The task is to find the strain along [001] under uniaxial stress at which the maximum zone-centre phonon frequency without LO shift of TiO2 (I4_1/amd) reaches 643.4 cm⁻¹, within 1.0 cm⁻¹. LDA calculations in Quantum ESPRESSO provide the answer. We can run calculations only at -2, -1, 0, +1 and +2 %.

Starting at 0 %, the result is 638.5 cm⁻¹. That lies below the target. One run cannot show which way to move, so the next run goes to -1 % and gives 633.6 cm⁻¹. The linear estimate from the last two runs puts the target near +1.0 %. We run the closest setting, +1 %, and get 643.1 cm⁻¹. That meets the target of 643.4 cm⁻¹ within the tolerance, and the search stops.